This part of the report searches for the biaxial strain in the (001) plane that gives Si3Ge2 (C2/m) a density of 3.54 g/cm³, within 0.01 g/cm³, based on calculations with Tersoff in LAMMPS. Only the settings -2, -1, 0, +1 and +2 % were available for the runs.

Starting at 0 %, the calculation returns 3.63 g/cm³. Physics gives a clear hint here: stretching a crystal usually lowers its density. With the value too high, the next setting to try was +1 %, and it produced 3.58 g/cm³. A straight line through the last two runs reaches the target at about +1.8 %, so the next run was made at the nearest available setting, +2 %, which gives 3.54 g/cm³. This value is sufficiently close to the target, and so no further runs were needed.